At which biaxial strain in the (100) plane does FeSe2 (Pnnm) have an isotopically pure lattice thermal conductivity at 300 K of 32 W/(m K), within 1 W/(m K)? To find out, we run PBEsol calculations in VASP at several settings. Calculations are available only at -2.4, -1.2, 0, +1.2 and +2.4 %, so the answer has to be chosen from among these settings.

Starting at -2.4 %, the result is 42 W/(m K).

We started at one end of the available settings, and the value there is too high. Only the settings on the opposite side can help, so the next run uses -1.2 % and yields 40 W/(m K).

A straight line through the last two runs reaches the target at about +3.6 %. The nearest available setting is +2.4 %, which gives 28 W/(m K).

The linear estimate from the last two runs is about +1.2 %, so the next run is at the nearest available setting, +1.2 %. It gives 32 W/(m K).

With this result inside the tolerance, the search is finished.